### Screening crystals that contain platinum for a target Debye temperature

Target Debye temperature 370 K, tolerance 10 K, among 13 crystals that contain platinum. Calculations one candidate at a time, PET-OMat-S in UPET. Candidates and their volume per atom from prior calculations:

| candidate | structure | volume per atom (Å³) |
|---|---|---|
| Rb2Pt3Se4 | Fmmm | 29.3 |
| Fe6CoPt | R-3m | 12.3 |
| MnFeCo2Ni2Pt2 | P4mm | 12.5 |
| TiPtRuSi2 | I-4m2 | 15.4 |
| Fe3PdPt3 | R3 | 14.3 |
| HfCoPtSi2 | Cmme | 14.6 |
| Co7Pt | Fm-3m | 11.6 |
| Nb2PtIrW4 | Pm | 16.4 |
| Fe2CoPt | P2/m | 12.7 |
| ScPt5 | P6/mmm | 17.9 |
| CrFeNiPt | P4mm | 12.6 |
| PtP2 | Pa-3 | 15.8 |
| Cs2PtCl6 | Fm-3m | 32.9 |

Among crystals that contain platinum, those with a larger volume per atom have mostly had a lower Debye temperature in earlier results. The choice follows this trend. For CrFeNiPt, calculated first, the result is 419 K. Since the value is above the target, TiPtRuSi2 follows, with its larger volume per atom of 15.4 Å³. It gives 365 K. This crystal meets the target within tolerance, found after two runs. End of search.